Question: at which strain along [100] under uniaxial stress does the minimum direct gap of Si2GeSnO8 (Immm) reach 3.41 eV, within 0.02 eV? We answer this with LAK calculations in VASP. The list of possible settings is fixed: -2, -1, 0, +1 and +2 %. Runs at other settings are not possible.

Run 1 is at +2 % and gives 3.28 eV.

The opening run used one end of the settings. Its value is below what we want. Only the settings on one side can help now. With +1 %, the result is 3.36 eV.

A linear estimate from the last two points puts the target near +0.4 %. We run 0 %, the closest setting. It gives 3.44 eV.

No setting reaches the target of 3.41 eV. The results for 0 % and +1 % lie on either side of it. Neither is within the tolerance. The closest is 0 %, with 3.44 eV. A straight line between the two results reaches the target at about +0.4 %.